Setting the strain normal to the plane of TiCo6Mo (P-6m2) by biaxial strain in the (0001) plane

The task is to determine the biaxial strain in the (0001) plane that brings the strain normal to the plane of TiCo6Mo (P-6m2) to 1.6 % within 0.2 %. All runs use MACE-MPA-0 in MACE. Calculations can be carried out for -2.4, -1.2, +1.2 and +2.4 % only, and at no other setting.

Starting at +1.2 %, the calculation gives -0.8 %.

Value so far: too low. Known behaviour: a crystal that is stretched in a plane usually gets thinner across it. Next setting: -2.4 %, result 1.7 %. This is within tolerance of the target, and the search ends.